The aim is to find the biaxial strain in the (100) plane that gives Mg3Mn4O7 (Immm) a volume per atom of 9.50 Å³, within 0.02 Å³. This is worked out with a series of calculations using PBEsol in VASP 6.6.1. Results can be obtained for -3.6, -2.4, -1.2 and 0 % and nothing in between.

We start at 0 % and get 9.97 Å³. Physics gives a clear hint here, since stretching a crystal usually gives it more volume. As the value so far is too high, the next step is -1.2 %, which yields 9.82 Å³. The linear estimate from the last two runs is about -3.8 %. The nearest setting to that is -3.6 %, and the run there gives 9.51 Å³. That is close enough, and the search ends.

All of the runs mentioned so far are collected below, in the order they were done.

| strain (%) | volume per atom (Å³) |
|---|---|
| 0 | 9.97 |
| -1.2 | 9.82 |
| -3.6 | 9.51 |